### The biaxial strain in the (11-20) plane that gives Se (P3_221) a chosen density

At what biaxial strain in the (11-20) plane does the density of Se (P3_221) come to 5.318 g/cm³, within a tolerance of 0.010 g/cm³? Calculations with PBE+D3(BJ) in GPAW are used to find out. For this question the available runs cover 0, +1.2, +2.4 and +3.6 % only.

The first run, at 0 %, gives 5.420 g/cm³. Given that stretching a crystal usually lowers its density, a result that is too high calls for a move toward +1.2 %. The run there gives 5.354 g/cm³.

Taking a straight line through the previous two runs, the target falls at about +1.9 %, and the closest setting that can be used, +2.4 %, produces 5.285 g/cm³. Between the neighbouring settings +1.2 % and +2.4 % the result passes the target of 5.318 g/cm³, but neither of them lands within the tolerance. The best available is +2.4 %, which gives 5.285 g/cm³, and a straight line drawn between the two results meets the target at about +1.8 %.